This brief records a search for the pressure that brings the minimum direct gap of SnBr4 (P2_1/c) to 2.736 eV, to within 0.020 eV, using r2SCAN+D3(BJ) as implemented in GPAW. Calculations are available only at the following settings: 0, 2, 4 and 6 GPa.

Starting at 6 GPa, the value obtained is 2.493 eV.

An extreme setting was used for the first run, and the resulting value fell short of the target. The remaining settings all lie on one side of it. Of these, 2 GPa came next and gave 2.725 eV.

This lies within the tolerance, and the search ends here.